## BiSbS2 (P3m1): adjusting the biaxial strain in the (0001) plane to reach a given mean nearest-neighbour distance

We want to know the biaxial strain in the (0001) plane for which the mean nearest-neighbour distance of BiSbS2 (P3m1) comes to 2.790 Å within 0.002 Å. Calculations with PBE+D3(BJ), carried out in VASP, will tell us. Keep in mind that runs are available only at 0, +1.2, +2.4 and +3.6 %, so the answer has to be one of these values.

The first calculation, at 0 %, yields 2.784 Å.

Since the value is too low and stretching a crystal usually moves its atoms apart, there is no need to test settings on the other side. The next run, at +2.4 %, produces 2.804 Å.

The linear estimate based on the last two runs is about +0.7 %. Since +1.2 % is the nearest setting we have, we run there and find 2.794 Å.

At this point the search stops without success: the settings 0 % and +1.2 % are adjacent, their results bracket the target of 2.790 Å, and both lie outside the tolerance. The nearest result belongs to +1.2 % and is 2.794 Å. A straight line through the two points crosses the target near +0.7 %.

The table below lists every run described above, in the order in which it was carried out.

| strain (%) | mean nearest-neighbour distance (Å) |
|---|---|
| 0 | 2.784 |
| 2.4 | 2.804 |
| 1.2 | 2.794 |